## A crystal with a set lattice parameter a among crystals of space group P6_3mc that contain carbon

Which of 11 crystals of space group P6_3mc that contain carbon has a lattice parameter a of 3.959 Å, within 0.020 Å? The lattice parameter a is calculated for one candidate at a time, with PBE in GPAW.

Known mean atomic mass of each candidate:

```json
[
  {"candidate": "NbTlC2", "mean atomic mass (u)": 80.3},
  {"candidate": "Si2GeC", "mean atomic mass (u)": 35.2},
  {"candidate": "TaInC2", "mean atomic mass (u)": 79.9},
  {"candidate": "IrBC", "mean atomic mass (u)": 71.7},
  {"candidate": "NbSiC2", "mean atomic mass (u)": 36.3},
  {"candidate": "NbInC2", "mean atomic mass (u)": 57.9},
  {"candidate": "AlInCO", "mean atomic mass (u)": 42.5},
  {"candidate": "SnC", "mean atomic mass (u)": 65.4},
  {"candidate": "GeSn2C", "mean atomic mass (u)": 80.5},
  {"candidate": "VInC2", "mean atomic mass (u)": 47.4},
  {"candidate": "AlTlCO", "mean atomic mass (u)": 64.8}
]
```

Guide for this search: among crystals of space group P6_3mc that contain carbon, those with a higher mean atomic mass mostly have a larger lattice parameter a. This comes from earlier results.

1. Starting candidate: NbSiC2, with 3.224 Å.
2. The value is too low, so the search moves to a higher mean atomic mass. TaInC2 has 79.9 u, and its result is 3.563 Å.
3. That is too low. Next comes a crystal with a higher mean atomic mass: GeSn2C, at 80.5 u. It gives 3.952 Å.

This is the crystal that was looked for. The search ends here.